Reaching a chosen band gap in Ba2ZrSnO6 (P4/mmm) by adjusting strain along [001] under uniaxial stress

We want to find the strain along [001] under uniaxial stress at which Ba2ZrSnO6 (P4/mmm) attains a band gap of 1.92 eV, to within 0.03 eV. This is done with a series of calculations using LDA in GPAW 26.7.0. It should be kept in mind that the geometries come from a prior relaxation with PBEsol. The settings available for the runs are limited to -1.5, 0, +1.5 and +3 %.

At 0 %, the initial run gives a value of 2.29 eV. The value so far lies above the target. Since one run cannot show the direction to go, we try −1.5 % next and obtain 2.48 eV. From the last two points, a straight line hits the target at about +2.9 %. Running at +3 %, as close as the settings allow, yields 1.93 eV. This lies within the tolerance of the target, so the search ends here.